Of 10 crystals that contain vanadium, one is sought whose density of states near the Fermi level comes to 0.946 states/eV per atom, within 0.050 states/eV per atom. Each candidate is calculated in turn with PBEsol in the unnamed code. The table gives the mean nearest-neighbour distance of the candidates, known from earlier calculations.

| candidate | structure | mean nearest-neighbour distance (Å) |
|---|---|---|
| VMnO3 | R3c | 1.9062 |
| TaNbVC3 | I4mm | 2.1248 |
| V2Zn5Pt | C222 | 2.6159 |
| Nb5V2 | C2/m | 2.6478 |
| Ti4VC5 | R-3m | 2.1205 |
| VO2 | rutile | 1.9045 |
| V5Ru | Cmmm | 2.5425 |
| TaV | CsCl type | 2.7123 |
| V2CN | P-6m2 | 1.9578 |
| NbVMo2 | P4/mmm | 2.7025 |

Earlier results for crystals that contain vanadium show that those with a larger mean nearest-neighbour distance mostly have a higher density of states near the Fermi level. This guides the choice among the candidates. For the first candidate, V2CN, the density of states near the Fermi level comes out as 0.545 states/eV per atom. Since the value lies below the target, TaNbVC3 is chosen next for its larger mean nearest-neighbour distance of 2.1248 Å. It yields 0.413 states/eV per atom. Against the rule of thumb, TaNbVC3 moved the result away from the target. The mean nearest-neighbour distance alone does not decide the outcome. To raise the result, a crystal with a larger mean nearest-neighbour distance is taken: V5Ru (2.5425 Å). Its result is 0.968 states/eV per atom. This crystal meets the target of 0.946 states/eV per atom within the tolerance and is the one that was looked for.